Among 14 tin-doped crystals, which one reaches a substitution energy of 4.999 eV, within 0.200 eV? Candidates are calculated one by one with PET-OMat-S in UPET 0.3.1.

For each candidate, the distance to the site's neighbours is available from earlier calculations:

```
candidate  crystal structure                      defect  mean distance to neighbours (Å)
In4AsN3                P-43m  Sn-doped, cell of 32 atoms                           2.8777
Hf2Ti5N7                C2/m  Sn-doped, cell of 28 atoms                           2.1980
AlPt                   P2_13  Sn-doped, cell of 32 atoms                           2.7329
LuGa5Co               P4/mmm  Sn-doped, cell of 28 atoms                           2.6102
ScN                rock salt  Sn-doped, cell of 32 atoms                           2.2671
Ti3AlCo4               Im-3m  Sn-doped, cell of 32 atoms                           2.6264
In5As2P3                Imm2  Sn-doped, cell of 30 atoms                           2.6243
Be2SiGeP4                I-4  Sn-doped, cell of 32 atoms                           2.4878
TiSb2                 I4/mcm  Sn-doped, cell of 24 atoms                           2.9571
NaBiTe2                 R-3m  Sn-doped, cell of 28 atoms                           3.1835
PtSb2                   Pa-3  Sn-doped, cell of 24 atoms                           2.7561
YIr2Si2               I4/mmm  Sn-doped, cell of 25 atoms                           2.6092
Al8SbAs7                  C2  Sn-doped, cell of 32 atoms                           2.6924
Ti3In               P6_3/mmc  Sn-doped, cell of 24 atoms                           2.9522
```

The choice is guided by a trend seen in earlier results for tin-doped crystals: a larger distance to the site's neighbours mostly goes with a lower substitution energy. For Sn-doped AlPt, the first candidate, the calculation gives 1.802 eV. Since the result is below the target, I picked Sn-doped Hf2Ti5N7, with a smaller distance to the site's neighbours of 2.1980 Å, and got 6.432 eV. The last two results, joined by a straight line, reach the target at a distance to the site's neighbours of about 2.3636 Å. So next is Sn-doped ScN, with 2.2671 Å, giving 4.888 eV. It falls within the tolerance, so the crystal has been found.